A search over strain along [001] under uniaxial stress for a chosen minimum direct gap of SiO2 (rutile)

To find the strain along [001] under uniaxial stress at which SiO2 (rutile) had a minimum direct gap of 4.576 eV, within 0.010 eV, a series of PBE calculations was run in GPAW. Runs were possible at 0, +0.75, +1.5 and +2.25 % and at no intermediate or further settings.

The first run, at 0 %, gave 4.867 eV.

Since the first run was at the limit of the range and gave too high a value, every remaining candidate lay on one side of it. The following run used +0.75 % and returned 4.771 eV.

A linear estimate from the last two runs put the target at about +2.27 %, so the next run was made at the nearest available setting, +2.25 %. It gave 4.582 eV.

This was within the tolerance, and the search ended there.